The search is for one of 12 crystals of space group P3m1 with a maximum zone-centre phonon frequency without LO shift of 269 cm⁻¹, give or take 20 cm⁻¹. Each candidate is calculated in turn with PET-MAD-S 1.6 in UPET.

Here is the known mean atomic mass for each candidate:

```
candidate    mean atomic mass (u)
TiTaNbC3                    59.63
AlIn2SbN2                   67.73
CdHgS2                      94.28
ZnPbS2                      84.17
Mg6TeSe3S2                  47.87
Zn3Cd3Te5Se                104.20
Al3AsPN                     33.47
YZnAgP2                     64.82
Mg5Hg3SeS7                  64.17
HgPbS2                     117.98
Zn4TeSe2S                   72.39
HgGeBi2                    172.79
```

Earlier results for crystals of space group P3m1 offer a useful guide: those with a higher mean atomic mass mostly have a lower maximum zone-centre phonon frequency without LO shift.

First up is Zn3Cd3Te5Se, and its maximum zone-centre phonon frequency without LO shift is 216 cm⁻¹.

That falls short of the target, which points to a lower mean atomic mass. The choice is CdHgS2, with a mean atomic mass of 94.28 u, and it comes out at 288 cm⁻¹.

That matches the target of 269 cm⁻¹, so this crystal is the one the search was after.